The aim is to find, among 9 films with (11-20) faces, one whose electron affinity is 3.04 eV to within 0.08 eV. Each candidate is calculated in turn with LDA, using Quantum ESPRESSO. Before these calculations, all structures were relaxed with PBE.

Below is the band gap of each candidate, as found in earlier calculations.

```
candidate	crystal structure	film	band gap (eV)
Hg2SeS(11-20)	P3m1	8.7 Å	0.8
Al4SbAsP2(11-20)	R3m	10.1 Å	0.4
NaAuTe(11-20)	P6_3/mmc	9.4 Å	1.8
LiNbO3(11-20)	R3c	10.4 Å	3.1
CdSiN2(11-20)	R3m	9.5 Å	0.3
BN(11-20)	wurtzite	5.1 Å	3.8
Cd2AsCl(11-20)	P3m1	9.0 Å	0.7
Li4SeS(11-20)	R-3m	10.4 Å	3.0
AlInAsP(11-20)	P3m1	10.3 Å	1.1
```

Earlier results for films with (11-20) faces show that those with a larger band gap mostly have a smaller electron affinity, which helps choose where to look next. We start with Hg2SeS(11-20), which gives an electron affinity of 5.09 eV. Being too high, this points towards a larger band gap. The candidate LiNbO3(11-20), with a band gap of 3.1 eV, gives 3.90 eV. The result is too high, so the next band gap should be larger. BN(11-20) has 3.8 eV. It gives 3.09 eV. That fits the target of 3.04 eV, so this crystal is the answer.